Which pressure gives CdS (wurtzite) a volume per atom of 23.3 Å³, within 0.1 Å³? This is determined with LDA in GPAW 26.7.0. The available settings are limited to 0, 1.5, 3, 4.5 and 6 GPa.

First run at 0 GPa: 23.7 Å³.

So far the result is too high, and because pressure lowers the volume per atom, the search moves to 3 GPa: 22.8 Å³.

Taking the last two runs as a straight line, the target falls at about 1.3 GPa. The closest setting available, 1.5 GPa, yields 23.3 Å³.

That is close enough to the target, so the search stops here.